At which thickness of a film with (110) faces does the mean nearest-neighbour distance of TiC (zinc blende) come to 2.0017 Å, to within 0.0010 Å? Calculations with PBEsol in GPAW 26.7.0 are used to find out. Only the settings 5, 8.3, 11.6 and 14.9 Å can be run.

The first run, at 11.6 Å, gives 1.9944 Å. Too low. With a single point the direction is undetermined, so 8.3 Å is tried next and gives 1.9825 Å.

The result moved away from the target. A run on the opposite side, at 14.9 Å, yields 2.0015 Å. This is within the tolerance, and the search ends.